At which shear strain between [100] and [010] does FeAsS (P2_1/c) have an effective electron mass of 2.83 mₑ? We accept a deviation of 0.01 mₑ. The calculations use PBE in GPAW 26.7.0. Before these calculations, the structures were relaxed with a different method, PBEsol. You can run the calculation at 0, +2.25, +4.5 and +6.75 %, but at no other setting.

The search starts at 0 %, with a result of 2.78 mₑ.

Our first run took an end setting. The value came out too low. So we can only move in one direction. We try +2.25 % and get 2.79 mₑ.

The result moved toward the target but did not reach it. So we go on to +4.5 % and get 2.84 mₑ.

We are close enough to 2.83 mₑ now, so we stop. In total we made three runs.